We looked for the biaxial strain in the (010) plane that brings the strain normal to the plane of CoNiPt2 (Cmmm) to -1.24 % (tolerance 0.20 %), calculating with PBEsol in VASP 6.6.1. Calculations can only be run at the following settings: -2, -1, +1 and +2 %.

Starting at -1 %, we obtain 1.17 %.

A crystal that is stretched in a plane usually gets thinner across it, as is well established. With the value too high, the search moves to +1 % and obtains -1.18 %.

So +1 % is the answer, with -1.18 %, found in two runs.